This section searches 12 crystals of three elements for a crystal with a transverse speed of sound of 2.7 km/s, to within 0.1 km/s. Each candidate in turn is calculated in UPET with PET-MAD-S 1.6. Each candidate has a volume per atom known from earlier calculations. These values appear in the following table.

```
candidate     structure  volume per atom (Å³)
Ga5SbAs4             Cm                23.946
In5As2P3             Cm                26.765
Al2PtRu          P4/mmm                13.692
Ti3TaC4           Pm-3m                10.473
Sc2Sn2Te5            Cm                31.808
GaIn4As5            I-4                27.206
Ru2SiGe         Heusler                12.990
KNa3Ga6            I4mm                24.189
Nb2AsP               Cm                16.756
KSn2As2            R-3m                28.140
Zn3SnTe4          Pm-3m                25.676
ZrNF       half-Heusler                11.534
```

Earlier results for crystals of three elements show that those with a larger volume per atom mostly have a lower transverse speed of sound. This trend guides the choice of candidates.

1. We begin with Ru2SiGe, which gives 3.5 km/s.
2. Above the target as it is, this result calls for a crystal with a larger volume per atom. The choice falls on Nb2AsP, with 16.756 Å³, which gives 3.6 km/s.
3. The step to Nb2AsP did not bring the value closer to the target, despite the rule of thumb. Evidently the volume per atom is not the only factor, and the search proceeds. With the last value too high, Ga5SbAs4 is taken next, as its volume per atom (23.946 Å³) is larger. The calculation yields 2.7 km/s.

With this result inside the tolerance, the search among the crystals stops here.